The aim is to find the biaxial strain in the (001) plane at which Mg3ZnO4 (C2/m) has a minimum optical phonon frequency of 170 cm⁻¹, within 1 cm⁻¹. Method: rigid-ion Morse in LAMMPS. The search is limited to 0, +0.5, +1 and +1.5 %, as runs at other settings are not possible.

First run: +1.5 %, result 153 cm⁻¹. Starting at the extreme setting left a value that is too low. Every remaining setting lies on one side. The next run uses +1 % and gives 160 cm⁻¹. The last two results, joined by a straight line, hit the target at about +0.29 %. A run at +0.5 %, the nearest setting, gives 166 cm⁻¹. By a straight line through the last two points, the target lies at about +0.17 %. 0 % is the nearest setting and gives 172 cm⁻¹. No setting meets the target. 0 % and +0.5 % are neighbours, and the target lies between their results, but neither is within the tolerance. The closest is 0 %, with 172 cm⁻¹. A straight line between the two results reaches 170 cm⁻¹ at about +0.17 %.

For reference, the runs above are listed here in the order they were done.

```
strain (%)  min. optical phonon at Γ (cm⁻¹)
1.5                                     153
1                                       160
0.5                                     166
0                                       172
```